### Biaxial strain in the (110) plane as a control on the maximum zone-centre phonon frequency without LO shift of SnO2 (rutile)

I sought the biaxial strain in the (110) plane at which the maximum zone-centre phonon frequency without LO shift of SnO2 (rutile) comes to 740.90 cm⁻¹ with a tolerance of 2.00 cm⁻¹, running r2SCAN calculations in VASP at several settings. The available data are limited to the settings -0.75, 0, +0.75 and +1.5 %.

The run at 0 %, with which I began, gives 764.69 cm⁻¹. This is too high. Since one run does not tell me in which direction to move, I made a second run at +0.75 %, which gives 751.56 cm⁻¹. A linear estimate from the last two results places the target near +1.36 %. I therefore ran at +1.5 %, the closest setting available, which gives 741.07 cm⁻¹. The result falls within the tolerance, and three runs were enough to reach it.